Reaching a chosen maximum zone-centre phonon frequency without LO shift in Al2SbAs (P4/mmm) by adjusting pressure

Our aim is to tune the pressure until the maximum zone-centre phonon frequency without LO shift of Al2SbAs (P4/mmm) equals 293 cm⁻¹ within 1 cm⁻¹, with every step computed using PET-OMAD-S in UPET. The calculations, however, can only be carried out at 0, 1, 2 and 4 GPa, and at no other settings.

We begin at 1 GPa, where the calculation yields 276 cm⁻¹. The value so far lies below the target. Since one run cannot show the direction to go, we try 0 GPa next and obtain 264 cm⁻¹.

The linear estimate based on the two most recent runs is about 2.4 GPa. Since 2 GPa is the nearest setting available, we calculate there and find 283 cm⁻¹. From the last two points, a straight line hits the target at about 3.1 GPa. Running at 4 GPa, as close as the settings allow, yields 293 cm⁻¹. The result is close enough to the target value of 293 cm⁻¹ to fall within the tolerance, and the search is complete after four runs.